Using PBE+D3(BJ) in VASP, we look for the biaxial strain in the (0001) plane at which the band gap of MoSe2 (R3m) comes to 0.81 eV, with a tolerance of 0.01 eV. The calculations are possible at -3, -2, -1 and 0 % and at no other setting.

The first run, at 0 %, gives 0.74 eV.

I start at one end of the range, and the result falls short. This leaves settings on one side only. With −2 %, the value becomes 0.81 eV.

This lies within the tolerance of the target, so the search ends after two runs.